At which biaxial strain in the (010) plane does the strain normal to the plane of Mg3Zn5Se7S (Pm) reach -1.136 %, within 0.200 %? We answer this with PET-OMat-S calculations in UPET. The choice of setting is limited to -3, -1.5, +1.5 and +3 %.

The first run, at +3 %, gives -1.998 %. The last result is too low, and a crystal that is stretched in a plane usually gets thinner across it. The next setting is -1.5 %. It yields 1.233 %. From a straight line through the last two points, the target lies at about +1.8 %. The run at +1.5 % gives -1.068 %. This lies within the tolerance. The search stops here, after three runs.